Searching single layers for a desired minimum direct gap

Our target is a minimum direct gap of 1.69 eV, within 0.04 eV, among 12 single layers. Candidates are calculated one at a time with r2SCAN+SOC in the unnamed plane-wave code. Earlier calculations give the mean nearest-neighbour distance for every candidate, as summarised in the following table.

```
candidate,mean nearest-neighbour distance (Å)
HfSe2,2.6939
ZrPtSnSe6,2.5742
WMoSe4,2.5300
WMoS4,2.4039
WS2,2.4088
CrMoO6,1.6903
WMoTe4,2.7263
WO2,2.0349
GaInSe2,2.5614
GaInS2,2.4348
GaInTe2,2.6928
Bi2Te3,3.1148
```

In earlier results for single layers, candidates with a larger mean nearest-neighbour distance mostly had a smaller minimum direct gap, so we let the mean nearest-neighbour distance steer the search.

For Bi2Te3, the first candidate, we obtain 0.52 eV.

The value lies below the target, so we move to WMoS4, whose smaller mean nearest-neighbour distance of 2.4039 Å should help. It gives 1.66 eV.

That result lies within the tolerance, which makes this crystal the one sought. The search took two runs in total.